# HfSeS (single layer): finding the share of Se replaced by Te that gives the wanted lattice parameter b

The task is to find the share of Se replaced by Te that brings the lattice parameter b of HfSeS (single layer) to 6.5283 Å, within 0.0080 Å. Calculations with r2SCAN in VASP 6.6.1 answer it. At present the workflow accepts just the settings 0, 25, 50, 75 and 100 %.

We begin with a run at 0 %, which gives 6.4058 Å. At the outermost setting the first run gives a value that is too low. The remaining candidates all lie on one side, and the next run, with 25 %, gives 6.4470 Å. Drawing a straight line through the last two results, we expect the target at about 74 %. The closest setting we can use is 75 %, which gives 6.5278 Å. This lies within the tolerance, and the search closes after three runs.